Using MACE-MPA-0 in MACE, we search for the strain along [11-20] under uniaxial stress that gives MgZn2Cd3O6 (P31m) a uniaxial stress of -0.40 GPa, within a tolerance of 0.08 GPa. In this set of calculations, runs are possible at -1, -0.5, +0.5 and +1 % and nowhere in between.

We start at -1 % and get -0.81 GPa. We are too low at the moment. Recall that more stretching needs more tensile stress. Following that, we try +0.5 % next, which gives 0.42 GPa. From a linear estimate, the target should lie near -0.50 %. The closest setting available is -0.5 %, giving -0.41 GPa. That is within the tolerance, so the search ends here after three runs.